For SrCu5 (P6/mmm) we are looking for the share of Cu replaced by Zn that gives a formation energy of -0.0380 eV/atom, with a tolerance of 0.0080 eV/atom. The calculations use PBEsol in VASP. Keep in mind that runs are possible only at 0, 40, 60, 80 and 100 %, and at no other setting.

First we try 80 %. The result is -0.1858 eV/atom. That is too low, and from one run we can't tell which way to go. So we try 40 % as well, which gives -0.1289 eV/atom.

The last step helped but didn't go far enough. At 0 %, further along, we get -0.0408 eV/atom. That falls within the tolerance, so we are done.